The candidates are 10 crystals that contain phosphorus, and the target is an isotopically pure lattice thermal conductivity at 300 K of 32.7 W/(m K), within 1.0 W/(m K). Calculations with PET-MAD-S 1.6 in UPET treat them one at a time. The table gives the known mean atomic mass of every candidate.

| candidate | mean atomic mass (u) |
|---|---|
| ZnSnAsP (I2_12_12_1) | 72.50 |
| GaIn2P3 (I-4m2) | 65.38 |
| Ga5SbAsP3 (R3m) | 63.82 |
| Ga3P2N (I-4m2) | 47.52 |
| GaIn5BiP5 (Pmm2) | 83.97 |
| CdSnAsP (I2_12_12_1) | 84.25 |
| Al2InP3 (I-4m2) | 43.62 |
| GaIn5SbP5 (Pmm2) | 76.70 |
| Al2BP3 (I-4m2) | 26.28 |
| GaIn5AsP5 (Pmm2) | 72.80 |

Among crystals that contain phosphorus, a higher mean atomic mass mostly goes with a lower isotopically pure lattice thermal conductivity at 300 K, according to earlier results. The search uses this trend to pick the next candidate. First, GaIn5BiP5 is calculated, giving an isotopically pure lattice thermal conductivity at 300 K of 5.9 W/(m K). Since the result falls short of the target, the next choice is Al2InP3, whose mean atomic mass of 43.62 u is lower. It yields 32.3 W/(m K). With this result the crystal sought is found, and no further candidates are examined.